Density of Na2Ti3Cl8 (R-3m) as a function of pressure

The aim is to find the pressure for which Na2Ti3Cl8 (R-3m) has a density of 2.656 g/cm³, to within 0.020 g/cm³. Calculations with PET-OMat-S, carried out in UPET, serve this purpose. Only the settings 0, 1, 2 and 4 GPa are accessible to calculation.

A first calculation is carried out at 2 GPa and returns 2.730 g/cm³. It is known that pressure raises the density. As the value at this stage is too high, the search proceeds to 0 GPa, which gives 2.558 g/cm³.

A linear estimate based on the last two results places the target near 1.1 GPa. The run is therefore made at 1 GPa, the closest available setting, and yields 2.649 g/cm³. The result is therefore close enough to the target of 2.656 g/cm³, and the search ends after three runs.